The share of Al replaced by Ga needed for a chosen longitudinal speed of sound in Al3InO6 (R3)

For Al3InO6 (R3), which share of Al replaced by Ga brings the longitudinal speed of sound to 7.26 km/s, within 0.10 km/s? We calculate it with SevenNet-l3i5, using SevenNet. The settings we can actually compute are 0, 33.3, 66.7 and 100 %, and no others.

We start at 33.3 % and get 7.64 km/s.

This is above the target, and one run is not enough to know which way to move. At 66.7 % the result is 7.03 km/s. So the search ends without a match. 33.3 % and 66.7 % are adjacent settings that bracket 7.26 km/s, but neither is close enough. Of the two, 66.7 % is closer, giving 7.03 km/s. A linear estimate puts the crossing at about 54 %.